**Finding a crystal with a specified ionisation energy among films that contain selenium**

We ask which of 13 films that contain selenium has an ionisation energy of 5.622 eV, within 0.030 eV. We compute the ionisation energy for one candidate at a time with PBEsol in GPAW. The geometries come from an earlier relaxation with PBE.

For each candidate, the band gap is known from previous calculations. These values are shown below.

```
candidate         crystal structure                     film  band gap (eV)
Ge3SeO5(001)                      –  11 Å, Se at the surface            1.3
ZnCdSeS(11-20)                 P3m1                    8.2 Å            1.7
Cd2SeS(11-20)                  R-3m                    7.9 Å            0.2
Mg3TeSeS(11-20)                P3m1                    6.4 Å            2.3
ZnHg2Se2S(010)                   Cm                    8.5 Å            1.0
Zn4TeSe2S(11-20)               P3m1                    4.1 Å            3.0
Cd3Te2Se(10-10)                   –  12 Å, Se at the surface            1.1
Mg2SeS(11-20)                  P3m1                   10.4 Å            2.9
NaAgSe(110)                       –  10 Å, Ag at the surface            0.5
MgCdSe2(11-20)                 P3m1                    4.3 Å            2.6
MgZn2SeS2(11-20)               P3m1                    7.9 Å            2.4
Si2SeO3(0001)                     –   7 Å, Se at the surface            2.3
In2SeS(100)                  Pmn2_1                    8.2 Å            1.3
```

The choice of candidates follows a trend in earlier results for films that contain selenium. There, a larger band gap mostly comes with a higher ionisation energy.

1. MgCdSe2(11-20) is calculated first. The result is 6.225 eV.
2. The value lies above the target, so we move to a smaller band gap. Cd3Te2Se(10-10) has 1.1 eV and gives 5.638 eV.

It matches 5.622 eV within the tolerance. The search ends after two runs.